Calculations with PBEsol in VASP 6.6.1 are used to find the share of Ca replaced by Pb for which CaS (rock salt) attains a shear modulus of 34.15 GPa, to within 0.40 GPa. The settings considered here are restricted to 0, 25, 50, 75 and 100 %.

At 25 %, a value of 37.15 GPa is obtained.

The value is too high. To determine which way the setting should be changed, a further run is performed at 75 %, which gives 32.97 GPa.

A linear estimate from the last two runs places the target near 61 %. The closest setting available is 50 %, and it yields 34.14 GPa.

The result is therefore sufficiently close to the target of 34.15 GPa, and no further runs were needed.